Target: an ionisation energy of 4.5 eV ± 0.1 eV, sought among 9 films with (010) faces. Each candidate is a separate PBE calculation in GPAW. Geometry relaxation was done separately with r2SCAN, and the resulting structures were used as they stood.

Previous calculations supply the band gap of each candidate, shown in the table that follows.

| candidate | crystal structure | film | band gap (eV) |
|---|---|---|---|
| Ta2O5(010) | Cmmm | 19.7 Å | 0.800 |
| In3AsPN(010) | Cm | 8.1 Å | 0.853 |
| ZrGeO4(010) | Cmmm | 13.4 Å | 1.287 |
| Al4GaAs5(010) | Cm | 8.0 Å | 1.165 |
| SiGe3(010) | Imm2 | 6.5 Å, H-capped | 0.886 |
| Zn2SnO4(010) | Pbam | 4.9 Å | 1.663 |
| CdSb(010) | Pbca | 8.3 Å | 0.678 |
| SnSiO4(010) | Cmmm | 12.9 Å | 1.547 |
| InAlN2(010) | Pna2_1 | 10.0 Å | 1.265 |

For films with (010) faces, earlier results link a larger band gap to a higher ionisation energy in most cases, so candidates were chosen with this in mind.

A first calculation for SnSiO4(010) returns 7.1 eV. The value is above the target, so Ta2O5(010) is chosen for its smaller band gap of 0.800 eV. Its result is 5.6 eV. Too high. Moving to a smaller band gap, the search takes CdSb(010), at 0.678 eV, which returns 4.5 eV. The result lies within the tolerance, which makes this the crystal being looked for.